The biaxial strain in the (100) plane required for Cu2SiSe3 (Cc) to have a mean nearest-neighbour distance of 2.334 Å, within a tolerance of 0.002 Å, is found through a series of r2SCAN calculations in VASP 6.6.1. Calculations are available only at the settings 0, +1.5, +3 and +4.5 %.

The search begins at 0 %, where the result is 2.321 Å. It is known that stretching a crystal usually moves its atoms apart. As the result so far is too low, the search moves to +3 %, where the value is 2.344 Å.

The last two runs, joined by a straight line, point to roughly +1.7 %. At +1.5 %, the closest setting that can be used, the result is 2.334 Å. This is within the tolerance, and the search ends after three runs.